# Adjusting biaxial strain in the (001) plane to reach a target in-plane stress for HfTiSi2 (P2_1/m)

At which biaxial strain in the (001) plane does the in-plane stress of HfTiSi2 (P2_1/m) come to −2.694 GPa within 0.500 GPa? This was determined from a series of PBEsol calculations performed with VASP 6.6.1. Runs are available at -1.6, -0.8, +0.8 and +1.6 % and at no other settings.

Starting at +0.8 %, we obtain 2.279 GPa.

The value obtained so far is too high. Since more stretching needs more tensile stress, the next run was made at −1.6 %, which gives −4.786 GPa.

A linear estimate based on the last two points places the target near −0.89 %. We therefore ran at −0.8 %, the closest setting available, and obtained −2.364 GPa.

With the target of −2.694 GPa now matched within the tolerance, the search ends after three runs.